Among 9 crystals that contain yttrium, we look for one whose effective electron mass equals 0.264 mₑ to within 0.040 mₑ. The effective electron mass is calculated with r2SCAN in VASP, one candidate after another. Earlier calculations provide the minimum direct gap for each of the candidates, and we collect these values in the table that follows.

```
candidate  structure  minimum direct gap (eV)
YSc2InN4        Pmm2                     1.17
YSc2In2N5       Imm2                     1.42
LaYTaNbO8         P2                     4.17
NaYSn2O6      P4/mmm                     3.27
LaLuY2O6          Pm                     4.52
Y3Al2BN6        P3m1                     2.28
LaYAl2O6         R32                     5.11
Y3Sc2InN6      P-3m1                     1.49
YAlIn2N4       I-4m2                     0.64
```

Within crystals that contain yttrium, earlier results show that a larger effective electron mass is mostly found together with a larger minimum direct gap, and we let this guide the choice.

The search opens with LaLuY2O6, whose calculated effective electron mass is 1.191 mₑ.

As the last result is too high, we pick NaYSn2O6, whose minimum direct gap of 3.27 eV is smaller, and find 0.261 mₑ.

With this result inside the tolerance, we have found the crystal we were looking for.